### Adjusting the biaxial strain in the (0001) plane to reach a set minimum direct gap in Ge3N4 (P6_3/m)

At which biaxial strain in the (0001) plane does the minimum direct gap of Ge3N4 (P6_3/m) come to 1.7 eV, within 0.1 eV? This was determined from PW91 calculations performed in VASP 6.6.1. Prior to these calculations, all structures were relaxed with PBEsol. Runs are available at -1.2, 0, +1.2 and +2.4 % and at no other settings.

At 0 %, the initial run gave a value of 2.0 eV.

The value is too high, and one point alone does not indicate the direction of the trend. A second run at −1.2 % gave 2.2 eV.

The last step moved in the wrong direction, so the next calculation was made on the other side, at +2.4 %. It gave 1.4 eV.

A linear estimate based on the last two runs places the target near +1.1 %. We therefore calculated at +1.2 %, the closest available setting, and obtained 1.7 eV.

The result is within the tolerance, and no further runs were needed. In total the search took four runs.

A complete record of these runs, given in the order in which they were performed, appears in the table below.

```
strain (%)	minimum direct gap (eV)
0	2.0
-1.2	2.2
2.4	1.4
1.2	1.7
```